Problem: which of 8 crystals of three elements has an effective electron mass of 0.44 mₑ, to within 0.02 mₑ? We calculate the effective electron mass with PBEsol in Quantum ESPRESSO, one candidate at a time.

Previous calculations have already given the minimum direct gap of all candidates, summarised below.

```
candidate	minimum direct gap (eV)
LiGaO2 (Pna2_1)	3.27
CsCu2I3 (Cmcm)	1.85
K4CdSb2 (R-3m)	0.91
LiBO2 (P2_1/c)	5.48
NaInF4 (R-3m)	4.43
Na3LiBr4 (P-43m)	4.21
Cd7Se6S (Imm2)	0.48
ZrTiO4 (I4_1md)	2.54
```

Earlier results for crystals of three elements show that those with a larger minimum direct gap mostly have a larger effective electron mass. We use this to decide which candidate to try next.

Our first candidate, ZrTiO4, gives 1.12 mₑ. The value exceeds the target, so Cd7Se6S, with a smaller minimum direct gap of 0.48 eV, comes next and gives 0.05 mₑ. From the last two results, a linear estimate gives a minimum direct gap of about 1.23 eV. Among the crystals not yet calculated, K4CdSb2 is closest with 0.91 eV. Its result is 0.22 mₑ. The linear estimate through the last two points is a minimum direct gap of about 1.47 eV. We calculate CsCu2I3, whose minimum direct gap of 1.85 eV is closest, and get 0.27 mₑ. After four runs, we can close the search without a hit. The results and the guiding rule place the wanted minimum direct gap between 1.85 eV and 2.54 eV, and no remaining candidate lies there. The nearest value we found belongs to CsCu2I3, with 0.27 mₑ.